**Share of Se replaced by S required for a given lattice parameter a of CdHgTeSe (R3m)**

The aim is to find the share of Se replaced by S at which the lattice parameter a of CdHgTeSe (R3m) reaches 4.436 Å, within 0.005 Å. This is determined with PBEsol calculations in the unnamed code. Runs are available at 0, 33.3, 66.7 and 100 % and at no intermediate or further settings.

The run at 66.7 % is the first and gives 4.401 Å. The result is too low. A second run at 33.3 % is needed to see the direction of the change and gives 4.433 Å. Since this is close enough to 4.436 Å, the search is complete.